We ask at which pressure the Fermi velocity of SrPbP (P-6m2) reaches 7.427 ×10⁵ m/s, within 0.040 ×10⁵ m/s, and answer this with r2SCAN calculations in VASP 6.6.1. The crystal structures entering these calculations had been relaxed with PBE in a prior step. It should be kept in mind that the calculations were restricted to 0, 2, 4 and 6 GPa.

At 6 GPa, the initial run returns 6.593 ×10⁵ m/s. With the extreme setting already giving too low a value, the search can only proceed in one direction. The next run therefore uses 2 GPa, and the value it gives is 7.071 ×10⁵ m/s. The last two runs, joined by a straight line, point to roughly −1.0 GPa. At 0 GPa, the closest setting available, the value is 7.415 ×10⁵ m/s. With the result now inside the tolerance, the search ends. It required three runs in all.